In this example we had 9 crystals with the antifluorite structure and wanted to find one with an elastic constant C44 of 9.10 GPa, within 1.00 GPa. We calculated the elastic constant C44 with PBEsol in VASP, one candidate at a time. Earlier calculations had given us the mean nearest-neighbour distance for each candidate. The table below lists them.

| candidate | mean nearest-neighbour distance (Å) |
|---|---|
| Li2Se | 2.5750 |
| Mg2Cu | 2.6920 |
| Al2Ru | 2.5172 |
| Li2Te | 2.7917 |
| In2Pd | 2.7529 |
| Ag2Sn | 2.7750 |
| Cu2S | 2.3719 |
| K2O | 2.7483 |
| Ga2Hg | 2.7681 |

Among crystals with the antifluorite structure, a larger mean nearest-neighbour distance had mostly gone together with a lower elastic constant C44 in earlier results. This pattern helped us decide which candidate to try.

1. The search started with Cu2S. The calculation gave 36.70 GPa.
2. This was too high, so next we chose a crystal with a larger mean nearest-neighbour distance: Mg2Cu, whose mean nearest-neighbour distance is 2.6920 Å. It gave 9.65 GPa.

Since this matched the target of 9.10 GPa closely enough, we had found the crystal we wanted.